From 8 crystals of space group P2, a crystal is to be identified whose maximum zone-centre phonon frequency without LO shift is 415 cm⁻¹, within 7 cm⁻¹. The maximum zone-centre phonon frequency without LO shift is obtained one candidate at a time from PBE+D3(BJ) calculations in the unnamed code.

The volume per atom of each candidate is known from earlier calculations and is listed below.

| candidate | volume per atom (Å³) |
|---|---|
| ScVCl8 | 24.90 |
| ZrHfBr8 | 32.33 |
| ScTaCl8 | 26.65 |
| HfTiCl8 | 26.40 |
| ZrHfCl8 | 27.74 |
| ScNbCl8 | 26.47 |
| ZrHfI8 | 39.77 |
| ZrHfF8 | 12.59 |

The choice is guided by earlier results for crystals of space group P2: where the volume per atom is larger, the maximum zone-centre phonon frequency without LO shift mostly takes a smaller value.

The search begins with HfTiCl8. Its maximum zone-centre phonon frequency without LO shift is calculated to be 440 cm⁻¹. Since the value is too high, a candidate with a larger volume per atom is chosen, namely ZrHfCl8 (27.74 Å³). The calculation gives 391 cm⁻¹. Since the value is too low, a candidate with a smaller volume per atom is chosen, namely ScNbCl8 (26.47 Å³). The calculation gives 411 cm⁻¹. This crystal therefore satisfies the condition, and the search ends after three runs.